# Finding the biaxial strain in the (0001) plane that gives SiC (P6_3mc) the wanted effective hole mass

This entry searches for the biaxial strain in the (0001) plane at which the effective hole mass of SiC (P6_3mc) is 0.65 mₑ, allowing 0.01 mₑ. LDA calculations in Quantum ESPRESSO supply the values. For reference, the settings that can be run are -3.6, -2.4, -1.2 and 0 %. Values in between cannot be computed directly.

Starting at -2.4 %, the calculation gives 0.77 mₑ. That is higher than wanted. A second run at -3.6 %, to find the direction, gives 0.78 mₑ. This made things worse, so I switch to the other side and run at -1.2 %, which gives 0.76 mₑ. Still short of the target in the same direction. The run at 0 % gives 0.65 mₑ. This lies within the tolerance of the target, so the search ends here.

The table below lists all runs described above, in the order in which they were made.

\begin{tabular}{lr}
\hline
strain (\%) & hole mass (mₑ) \\
\hline
-2.4 & 0.77 \\
-3.6 & 0.78 \\
-1.2 & 0.76 \\
0 & 0.65 \\
\hline
\end{tabular}